The biaxial strain in the (100) plane at which the density of Lu2Si2O7 (C2/m) reaches 6.145 g/cm³, within 0.020 g/cm³, was sought by calculations at the PBEsol level with the unnamed code. The accessible settings are restricted to -3, -1.5, 0, +1.5 and +3 %, and no runs are possible at any other value.

The first run, at 0 %, gave 6.255 g/cm³. So far the result is too high. It is known that stretching a crystal usually lowers its density. Accordingly, +3 % is chosen as the next setting, and 6.053 g/cm³ is obtained. Drawing a straight line through the last two points yields about +1.6 % for the target. The next run was therefore performed at +1.5 %, giving 6.152 g/cm³. The tolerance is met, and the search is concluded with three runs in total.